The aim is the pressure that brings the density of MnNi (CsCl type) to 8.283 g/cm³ within 0.040 g/cm³. The calculations use MEAM in LAMMPS 22 Jul 2025. Calculations are available only at 0, 4, 8 and 16 GPa.

The calculation at 0 GPa, the starting point, gives 8.078 g/cm³.

It is known that pressure raises the density. As the result was too low, the search moved to 4 GPa and obtained 8.279 g/cm³. This value falls within the tolerance, and no further runs are needed.